Which of 9 crystals that contain boron has a mean nearest-neighbour distance of 2.0207 Å, within 0.0200 Å, is examined here with PET-OMat-S+D3(BJ) in UPET 0.3.1, the mean nearest-neighbour distance being calculated for one candidate at a time.

For all candidates the mean atomic mass is available beforehand, as given below.

| candidate | structure | mean atomic mass (u) |
|---|---|---|
| Sc2Al3B3N8 | Pm | 19.71 |
| InB5N6 | P-62m | 21.08 |
| Al3B2SbAs4 | Cm | 52.40 |
| BP | wurtzite | 20.89 |
| CuBSe2 | I-42d | 58.07 |
| CuBS2 | I-42d | 34.62 |
| AlBAs2 | P3m1 | 46.91 |
| AlB5As6 | Amm2 | 44.21 |
| AlGaB2N4 | Cm | 21.79 |

Earlier results indicate that, within crystals that contain boron, the mean nearest-neighbour distance mostly rises with the mean atomic mass: those with a higher mean atomic mass have a larger mean nearest-neighbour distance. The search was directed on this basis.

The first crystal examined is AlBAs2, and its mean nearest-neighbour distance is 2.1979 Å.

The result lies above the target. Accordingly, CuBS2, whose mean atomic mass of 34.62 u is lower, is calculated next and gives 2.0102 Å.

The target of 2.0207 Å is reached within the tolerance, and the search was completed after two runs with this crystal.